For AlGaIn3Sb5 (Cm), we look for the biaxial strain in the (100) plane at which the strain normal to the plane equals 1.013 % within a tolerance of 0.200 %. The answer is found by running PBE calculations in VASP at several settings. Because runs are possible only at -3, -1.5, +1.5 and +3 %, any setting outside this list lies beyond what the data set can address.

The initial run is made at +1.5 % and gives -1.017 %. The value so far was too low, and since a crystal that is stretched in a plane usually gets thinner across it, the search moved to -3 %, which gave 2.146 %. According to a linear estimate based on the last two runs, the target is reached at about -1.4 %. The nearest available setting is -1.5 %, where the result is 1.043 %. That result lies close enough to the target of 1.013 %, and no further runs were needed.

The table below lists every run described above in the order in which it was carried out.

```
strain (%)  normal strain (%)
1.5                    -1.017
-3                      2.146
-1.5                    1.043
```